I went looking among 9 crystals of space group P6_3cm for one with a band gap on the k-point mesh of 2.3 eV (tolerance 0.1 eV), running VASP 6.6.1 with PBE+U on one candidate after another. A gap below 0.1 eV counts as zero.

The mean atomic mass is already known for every candidate, and I list it below.

```
candidate   mean atomic mass (u)
LuMnO3                      55.6
Li8CrO6                     13.6
Na3Li5CrO6                  16.8
Li5CrAg3O6                  33.8
CrCu8O6                     43.8
LuSc2Mn3O9                  38.2
Na8MnO6                     22.3
Mn3Cr2InO9                  35.2
HoMnO3                      53.6
```

Among crystals of space group P6_3cm, a higher mean atomic mass has mostly gone with a smaller band gap on the k-point mesh in earlier results. I let that steer which candidate to try.

1. The first crystal I calculated was Na8MnO6, which gave 0.8 eV.
2. As the last result was too low, the search moved to a lower mean atomic mass and took Li8CrO6 (13.6 u), giving 2.3 eV.

So this is the crystal I was looking for, and I stopped after two runs.